### Adjusting the share of S replaced by Se to set the longitudinal speed of sound of SrS (rock salt)

Calculations at the PBEsol level in Quantum ESPRESSO 7.5 were used to locate the share of S replaced by Se at which SrS (rock salt) attains a longitudinal speed of sound of 4.63 km/s, to within 0.05 km/s. Runs can be carried out only at 0, 25, 50, 75 and 100 %, with no intermediate settings.

Starting at 25 %, we obtain 4.89 km/s.

This exceeds the target, so a second run at 0 % was needed to see which way to proceed, and it gives 5.16 km/s.

A straight line through the last two runs reaches the target at about 49 %. The nearest available setting is 50 %, which gives 4.65 km/s.

This agrees with the target of 4.63 km/s within the tolerance, and the search therefore ends here.

The following table gathers the complete set of runs from the preceding discussion, ordered as they were made.

```
share replaced (%)	longitudinal speed of sound (km/s)
25	4.89
0	5.16
50	4.65
```